**Search for a target density of states near the Fermi level among crystals of space group Pm-3n that contain molybdenum**

Calculations with PBE in FLEUR MaX-R8.1 are used to find which of 9 crystals of space group Pm-3n that contain molybdenum has a density of states near the Fermi level of 0.78 states/eV per atom to within 0.02 states/eV per atom, treating one candidate at a time. The underlying structures are those obtained from an earlier relaxation with PBEsol.

The following table lists the candidates with their previously known mean atomic mass.

```
candidate  mean atomic mass (u)
GaMo3                      89.4
AgMo3                      98.9
Mo3Si                      79.0
Mo3Ge                      90.1
AlMo3                      78.7
PtMo3                     120.7
NbMo3                      95.2
TiMo3                      83.9
OsMo3                     119.5
```

Among crystals of space group Pm-3n that contain molybdenum, earlier results indicate that a higher mean atomic mass mostly goes with a higher density of states near the Fermi level. The search uses this as a guide. The first candidate is Mo3Ge, with a calculated density of states near the Fermi level of 0.52 states/eV per atom. To bring the result up, a candidate with a higher mean atomic mass is needed. The next calculation is for AgMo3, with a mean atomic mass of 98.9 u, and gives 0.78 states/eV per atom. The result matches the target of 0.78 states/eV per atom within the tolerance, so this crystal is the one sought, found after two runs.